I search 12 crystals of three elements for a volume per atom of 24.0 Å³, within 0.5 Å³. Each candidate gets its own SevenNet-l3i5 calculation in SevenNet.

I start from the known mean atomic mass of the candidates, listed here.

\begin{tabular}{lrr}
\hline
candidate & structure & mean atomic mass (u) \\
\hline
GePb2C & Cm & 124.76 \\
Ge2Pb5C3 & P3m1 & 121.73 \\
Al2Co9Ge & P-3m1 & 54.75 \\
Ni3Cu3Sn2 & R-3m & 75.52 \\
Mg3ZnSe4 & Pm-3m & 56.77 \\
Nb6PbS16 & Amm2 & 55.55 \\
PNO & I2\_12\_12\_1 & 20.33 \\
GaNi2Bi & Pmn2\_1 & 99.02 \\
Co2NiSi6 & P-3m1 & 38.34 \\
VAlCo2 & Heusler & 48.95 \\
InCuTe2 & R-3m & 108.39 \\
Li2LuIn & Heusler & 75.92 \\
\hline
\end{tabular}

For crystals of three elements, earlier results show the mean atomic mass and the volume per atom mostly rising together. I use this to pick the next candidate.

1. For PNO, the first candidate, the volume per atom comes out at 12.9 Å³.
2. The value is too low. Next is Li2LuIn, with a higher mean atomic mass of 75.92 u, and it gives 19.4 Å³.
3. A straight line through the last two results puts the target at a mean atomic mass of about 115.26 u. Of the crystals left, Ge2Pb5C3 comes nearest (121.73 u), and it gives 24.0 Å³.

This meets the target 24.0 Å³ within the tolerance, and the search ends with this crystal.